We look for the biaxial strain in the (110) plane at which B2AsN (P-4m2) has a volume per atom of 9.68 Å³, within 0.01 Å³, using rSCAN calculations in VASP 6.6.1. Calculations are available only at the following settings: -1, -0.5, 0, +0.5 and +1 %.

We start at 0 % and obtain 9.53 Å³. So far the result is too low. It is known that stretching a crystal usually gives it more volume. The search therefore continues with +0.5 % and obtains 9.60 Å³. Drawing a straight line through the last two results puts the target near +1.07 %. At the nearest setting, +1 %, the result is 9.68 Å³. Here the result meets the tolerance, and the search ends.